The lattice parameter a of TiAl (P4/mmm) should come to 2.7445 Å (tolerance 0.0060 Å). The pressure is varied, and each setting is calculated with MACE-MPA-0 in MACE 0.3.16. We can set up runs at 0, 5, 10, 15 and 20 GPa and at no other setting.

At 0 GPa the result is 2.8126 Å. Pressure usually shortens the lattice parameters. With the value too high, that points to 5 GPa as the next setting. Result: 2.7782 Å. Drawing a straight line through the two latest results points to roughly 9.9 GPa. At 10 GPa, the nearest setting, the value is 2.7480 Å. Target reached, and the search ends after three runs.